**Determination of the share of Zn replaced by Cd at which Mg3Zn5S8 (Pm) attains a given mean nearest-neighbour distance**

Calculations with PET-OMAD-S+D3(BJ) in UPET are used to determine the share of Zn replaced by Cd at which the mean nearest-neighbour distance of Mg3Zn5S8 (Pm) equals 2.3307 Å, within 0.0030 Å. It is assumed that runs are possible at 0, 20, 60, 80 and 100 % and at no other settings.

First, the calculation is carried out at 80 %. The result is 2.4109 Å.

The value exceeds the target, but one run does not show which way to go. A further run at 100 % is made, and 2.4502 Å is obtained.

A straight-line estimate from the last two runs gives approximately 39 %. The nearest possible setting, 20 %, is taken, and a value of 2.3368 Å results.

A further step in the same direction is needed. At 0 %, the calculation gives 2.3205 Å.

No setting meets the tolerance. The neighbouring settings 0 % and 20 % give results on either side of 2.3307 Å, and the nearer of them, from 20 %, is 2.3368 Å. Linear interpolation between the two places the target at about 13 %.